This entry looks for a band gap of 2.092 eV, to within 0.100 eV, among 11 crystals that contain germanium, calculating one candidate at a time with r2SCAN in GPAW 26.7.0. No relaxation was part of these runs. The structures had already been relaxed with PBEsol. Below, each candidate with its mean atomic mass, which is known beforehand.

```
candidate     structure  mean atomic mass (u)
Sc2GeTe2Se2       I-4m2                  82.2
Hf2GeSnO8          C2/m                  56.4
SrPtGe3            I4mm                 100.1
MgGeO3              R32                  29.0
Ni4Si3Ge             Pm                  49.0
GeS2             P3_221                  45.6
Si4GePb            Imm2                  65.4
Fe3Ge        Cu3Au type                  60.0
TiGeO4            P-4m2                  30.7
Ge3Pb            P6_3mc                 106.3
Cr3Ge              Cmmm                  57.2
```

Within crystals that contain germanium, earlier results mostly pair a higher mean atomic mass with a smaller band gap. The selection follows this.

A first calculation on TiGeO4 returns 2.556 eV. Too high. Next is GeS2, which has a higher mean atomic mass (45.6 u), giving 2.095 eV. That matches the target within tolerance, and the search ends with this crystal.